This part of the work searches over thickness of a film with (10-10) faces for HgS (wurtzite) until its minimum direct gap matches 0.42 eV to within 0.03 eV, using PBEsol calculations in Quantum ESPRESSO. We can carry out the calculations at 3.6, 7.2, 10.8 and 14.4 Å, and at no other settings.

Starting from 7.2 Å, we get 0.62 eV. Too high so far. To see which way the value moves, we ran a second point at 14.4 Å and got 0.25 eV. Between 7.2 Å and 14.4 Å the value crosses the target, so 10.8 Å was next. It gives 0.41 eV. This meets the target of 0.42 eV within the tolerance, and the search is finished.